Using Quantum ESPRESSO with PBEsol, we searched for the pressure that brought the entropy at 298 K of GaP (zinc blende) to 25.83 J/(K·mol of atoms), within a tolerance of 0.05 J/(K·mol of atoms). Only the settings 0, 2, 4 and 8 GPa were available for the calculations.

At 0 GPa, the initial run resulted in 26.28 J/(K·mol of atoms).

An extreme setting was used first, and its result was too high. This left settings on one side only. Of these, 4 GPa was calculated next, with a result of 25.69 J/(K·mol of atoms).

Because the target lay between the results at 0 GPa and 4 GPa, the search continued at 2 GPa, which gave 25.95 J/(K·mol of atoms).

Between 2 GPa and 4 GPa, two adjacent settings, the result crossed the target of 25.83 J/(K·mol of atoms) without either value falling within the tolerance. The nearest result, 25.95 J/(K·mol of atoms), was obtained with 2 GPa. By linear interpolation, the target corresponded to about 2.9 GPa.

For reference, the complete set of runs is tabulated below in the order of execution.

| pressure (GPa) | entropy at 298 K (J/(K·mol of atoms)) |
|---|---|
| 0 | 26.28 |
| 4 | 25.69 |
| 2 | 25.95 |